Among 8 crystals of space group I4/m that contain selenium, we looked for one with an elastic constant C44 of 46.4 GPa, within 2.0 GPa. The elastic constant C44 was calculated with PBEsol in the unnamed code, candidate by candidate.

We started from earlier results. The table gives the mean nearest-neighbour distance for each candidate.

| candidate | mean nearest-neighbour distance (Å) |
|---|---|
| Ti5Se4 | 2.5816 |
| Nb5Se4 | 2.6168 |
| Ag4TeSe5 | 2.7140 |
| Sr5TeSe4 | 3.0765 |
| Zr5Se4 | 2.7526 |
| CdSn4Se5 | 2.8749 |
| Sc5As4Se | 2.6780 |
| Hf5Se4 | 2.7347 |

The choice followed earlier results for crystals of space group I4/m that contain selenium. In these, the elastic constant C44 was mostly lower where the mean nearest-neighbour distance was larger.

First came Ag4TeSe5. Its elastic constant C44 was 15.5 GPa.

The result was below the target. We chose Ti5Se4, whose mean nearest-neighbour distance was smaller at 2.5816 Å. It gave 68.8 GPa.

A straight line through the last two results put the target at a mean nearest-neighbour distance of about 2.6372 Å. Of the crystals left, Nb5Se4 came nearest, with 2.6168 Å. It gave 77.6 GPa.

Against the rule of thumb, Nb5Se4 took us further from the target. Clearly mean nearest-neighbour distance was not the only factor. The search continued. Since the value is too high, we choose Sc5As4Se, whose mean nearest-neighbour distance is larger, at 2.6780 Å. Its result is 45.2 GPa.

This was the one. It met the target of 46.4 GPa, and the search ended after four runs.